The surface energy of Mo (bcc) as a function of thickness of a film with (110) faces

We ask at which thickness of a film with (110) faces the surface energy of Mo (bcc) reaches 3.35 J/m², within 0.01 J/m². LDA calculations in Quantum ESPRESSO answer this. Calculations are available only at 4.4, 8.8, 13.2 and 17.6 Å.

At 13.2 Å, the result is 3.31 J/m². The result is too low. To find the direction, we run at 8.8 Å and obtain 3.30 J/m².

The value moved away from the target. We go to the other side, to 17.6 Å, and obtain 3.35 J/m². The result lies within the tolerance. The search ends after three runs.